### Searching among crystals of space group I4_1/amd for a chosen formation energy

The search here runs through 11 crystals of space group I4_1/amd, looking for a formation energy of −0.8981 eV/atom within 0.0800 eV/atom. Each candidate is calculated in turn with r2SCAN, using VASP 6.6.1. Previous calculations supply the mean nearest-neighbour distance for all of the candidates, collected here.

| candidate | mean nearest-neighbour distance (Å) |
|---|---|
| YVS4 | 2.247 |
| CaCrO4 | 1.776 |
| ThGe2 | 2.733 |
| TiSe2 | 2.521 |
| NaBiS2 | 2.817 |
| LuNbO4 | 1.907 |
| CsReO4 | 1.967 |
| InCuSe2 | 2.672 |
| HfZnN2 | 2.179 |
| ZnCuO2 | 2.051 |
| LuAsS4 | 2.274 |

Among crystals of space group I4_1/amd, a larger mean nearest-neighbour distance has mostly gone together with a higher formation energy in earlier results, and that pattern guides the search. First up is ZnCuO2, with a result of −1.0800 eV/atom. Below the target, then. Next in line is HfZnN2, chosen for its larger mean nearest-neighbour distance of 2.179 Å, and it gives −1.1930 eV/atom. Here HfZnN2 goes the wrong way, which shows that mean nearest-neighbour distance is not the whole story. The search continues. Since the value is below the target, LuAsS4 follows, its mean nearest-neighbour distance of 2.274 Å being larger. It returns −0.9115 eV/atom. This is the crystal the search was looking for, found after three runs.